### ScAl8Co4 (I4/mmm): choice of biaxial strain in the (110) plane for a target in-plane stress

The target is an in-plane stress of -2.3 GPa for ScAl8Co4 (I4/mmm), with a tolerance of 0.5 GPa. The setting varied is biaxial strain in the (110) plane. Each run is a PBEsol calculation in VASP. The choice of setting is limited to -1.6, -0.8, +0.8 and +1.6 %.

The search starts at +0.8 %. The result there is 2.3 GPa.

A value that is too high calls for a change of setting. It is known that more stretching needs more tensile stress. This points to -0.8 %. With -0.8 %, the value is -2.5 GPa.

The result meets the target within the tolerance. No further runs are needed.